The task is to find, among 11 crystals that contain zinc, one whose volume per atom is 20.55 Å³ to within 0.30 Å³. Each candidate is calculated in turn with Stillinger-Weber in LAMMPS. For each candidate, the mean atomic mass is known in advance. It is listed here.

```
candidate            mean atomic mass (u)
Zn2CdHg2S5 (Imm2)                    80.5
Zn4HgTe5 (Imm2)                     110.0
Zn5Cd2S7 (R3m)                       55.4
Zn5CdS6 (P31m)                       52.6
Zn4TeSeS2 (Pmm2)                     66.5
Zn2Cd2HgTe5 (Cm)                    119.4
Zn2Cd2TeSe2S (P3m1)                  84.1
Zn5Cd2SeS6 (R3m)                     58.8
Zn8Se3S5 (P3m1)                      57.5
Zn2CdTe2Se (I-4m2)                   96.2
Zn3HgTe3Se (Cm)                     107.3
```

Earlier calculations on crystals that contain zinc show that the volume per atom mostly increases with the mean atomic mass. This rule, which we apply only to crystals that contain zinc, guides the choice.

For the first candidate, Zn2CdTe2Se, we obtain a volume per atom of 28.13 Å³.

This is too high, so we turn to a crystal with a lower mean atomic mass: Zn5CdS6, with 52.6 u. It gives 20.56 Å³.

This is the crystal we were looking for, so the search ends after two runs.